The lattice parameter a of HfTeSe (C2/m) depends on the pressure. We look for the pressure at which it equals 13.6871 Å, within 0.0400 Å. All runs use r2SCAN+D3(BJ) in the unnamed code. The calculations are limited to the settings 0, 2, 4 and 6 GPa.

A first calculation at 0 GPa yields 14.5064 Å. We have a value that is too high. It is known that pressure usually shortens the lattice parameters. That points the search toward 4 GPa. With 4 GPa we obtain 13.8476 Å. That step was in the right direction, but too short. The next run is at 6 GPa. It yields 13.6810 Å. We are done. The setting 6 GPa gives 13.6810 Å, which meets the target of 13.6871 Å. In total we needed three runs. The exact target of 13.6871 Å would correspond, by interpolation, to about 5.93 GPa.

Here are all the runs in a single table. The rows follow the sequence of the work.

```
pressure (GPa)    a (Å)
0               14.5064
4               13.8476
6               13.6810
```